**Selecting from crystals of space group Cm that contain nitrogen by formation energy**

We search 11 crystals of space group Cm that contain nitrogen for a formation energy of -0.3309 eV/atom, within 0.0300 eV/atom, calculating one candidate at a time with PBE in VASP.

We begin from the volumes per atom obtained in earlier calculations, shown for each candidate in the table that follows.

```
candidate    volume per atom (Å³)
TiTa5N3                    13.276
Al6GaBN8                   10.158
NaAgN2O4                   15.176
Sc2AlIn2BN6                12.400
Al3Ga3P5N                  19.121
Al2Ga4SbPN4                16.634
Sc2Al3InN6                 10.422
Al3Ga3In2N8                12.340
Zr3Hf2MoN6                 11.602
AlGaIn6N8                  14.748
Al6Ga2P7N                  19.314
```

Among crystals of space group Cm that contain nitrogen, a larger volume per atom has mostly gone together with a higher formation energy in earlier results. This trend, which we apply only within crystals of space group Cm that contain nitrogen, guides our choice.

1. Beginning with Al6GaBN8, we find a formation energy of -1.1467 eV/atom.
2. As this falls short, the next choice is Al2Ga4SbPN4, whose volume per atom of 16.634 Å³ is larger, and its result is -0.3232 eV/atom.

We have therefore found the crystal in question and can stop here.